The question is at which biaxial strain in the (001) plane the strain normal to the plane of NaLiV2O6 (C2/c) comes to -0.85 % to within 0.09 %. It is answered by calculations with PBEsol in VASP. The available settings are limited to -2, -1, +1 and +2 %, and each run uses one of these.

Starting at +1 %, the calculation yields -0.43 %. The current result is too high. It is known that a crystal that is stretched in a plane usually gets thinner across it, so the search moves to +2 %, where the value is -0.82 %. With this result inside the tolerance, the search is concluded.